### Identifying a crystal with a given electron affinity among sheets that contain sulfur

The aim was to find, among 9 sheets that contain sulfur, a crystal whose electron affinity equals 3.841 eV to within 0.070 eV. Each candidate was calculated in turn using PBE+D3 in CP2K 2026.2. All calculations were carried out on structures relaxed beforehand with PBE+D3(BJ). The band gap of each candidate, as obtained in earlier calculations, appears in the table below.

| candidate | form | band gap (eV) |
|---|---|---|
| CaBiS2F | single layer | 0.722 |
| GaInS2 | 4 layers | 1.216 |
| In2S3 | 2 layers | 0.812 |
| Ga2SeS | single layer | 2.189 |
| SnSeS | 3 layers | 0.798 |
| GaS | single layer | 2.534 |
| SnS2 | single layer | 1.554 |
| SiS2 | 2 layers | 3.179 |
| As2S3 | 2 layers | 1.732 |

Earlier data for sheets that contain sulfur suggest that the band gap and the electron affinity vary in opposite directions: where the band gap is larger, the electron affinity is mostly smaller. The choice of candidates followed this pattern.

We began with SnS2, for which the electron affinity was calculated to be 5.380 eV.

The result lies above the target. The next candidate, SiS2, has a larger band gap (3.179 eV) and gave 3.303 eV.

Joining the last two results by a straight line gives a band gap of approximately 2.758 eV for the target. The candidate nearest to this, GaS (2.534 eV), returned 3.795 eV.

As the value lies within the tolerance, this is the crystal sought, found after three runs.